Target: a shear modulus of 21.22 GPa, within 3.00 GPa, among 9 crystals of 5 elements. Each candidate is calculated in turn with LDA in SIESTA 5.4.2.

The formation energy of each candidate is known from earlier calculations:

| candidate | structure | formation energy (eV/atom) |
|---|---|---|
| ZnAlCdAgS4 | I-4 | -0.823 |
| NaLiTaNbO6 | R3 | -3.014 |
| ScNbSiGeO8 | I-4m2 | -2.981 |
| CdCuAgGeTe4 | I-4 | -0.010 |
| LiTaNbAgO6 | R3 | -2.660 |
| Mg3CdTe2SeS | Pmm2 | -0.922 |
| AlCdAgHgTe4 | I-4 | -0.228 |
| Mg2ZnHgTe3S | Pmm2 | -0.617 |
| BaSrScTaO6 | F-43m | -3.728 |

Earlier results for crystals of 5 elements show that those with a higher formation energy mostly have a lower shear modulus, which guides the choice.

The shear modulus of BaSrScTaO6, the first candidate, comes out as 112.22 GPa. Since the value exceeds the target, Mg2ZnHgTe3S follows, with a higher formation energy (-0.617 eV/atom) and a result of 14.31 GPa. A straight line through the last two results puts the target at a formation energy of about -0.837 eV/atom. Of those left, ZnAlCdAgS4 comes nearest (-0.823 eV/atom) and gives 22.85 GPa. The result is within tolerance, and the search ends with this crystal after three runs.